How the biaxial strain in the (100) plane sets the density of Pt4SiGe3 (Pm)

In this example, the question is at which biaxial strain in the (100) plane the density of Pt4SiGe3 (Pm) reaches 13.53 g/cm³, within 0.02 g/cm³. To answer it, we run calculations with PBEsol in GPAW 26.7.0. Keep in mind that runs can only be done at the following settings: -2, -1, 0, +1 and +2 %.

At 0 %, the first run comes out at 13.41 g/cm³. So far the value is too low. Since stretching a crystal usually lowers its density, the next setting should lie on the side this points to, so we try -2 %. It gives 13.64 g/cm³. Using a straight line through the two latest results, the estimate is about -1.0 %. The closest setting we can use is -1 %, and it yields 13.53 g/cm³. This result is close enough to the target of 13.53 g/cm³, and the search stops here after three runs.